Matching a wanted bulk modulus within crystals that contain rubidium

The target is a bulk modulus of 93.65 GPa, within 1.00 GPa. The candidates are 10 crystals that contain rubidium. Each is calculated in turn with PBE+D3 in CP2K. The volumes per atom below are taken from earlier calculations, one per candidate.

```
candidate    structure  volume per atom (Å³)
CsRbCaZnBr6      F-43m                 33.36
CsRbBr2           R-3m                 48.11
CsRbCl2           R-3m                 41.92
RbNa3F4          Pm-3m                 16.47
Rb2IBr          P4/mmm                 41.38
RbCl         rock salt                 38.39
RbC8            P6/mmm                 13.70
Cs3RbBr2Cl2     I4/mmm                 47.08
CsRb3Br2Cl2     I4/mmm                 43.16
CsRbH2            R-3m                 29.89
```

We limit the rule to crystals that contain rubidium. For these, earlier results show that a larger volume per atom mostly means a lower bulk modulus. The next candidate is chosen accordingly.

The first candidate is RbCl. Its bulk modulus comes out as 12.91 GPa.

Too low. The next candidate needs a smaller volume per atom. We take RbC8, at 13.70 Å³. The result is 93.11 GPa.

This crystal meets the target of 93.65 GPa. The search stops here.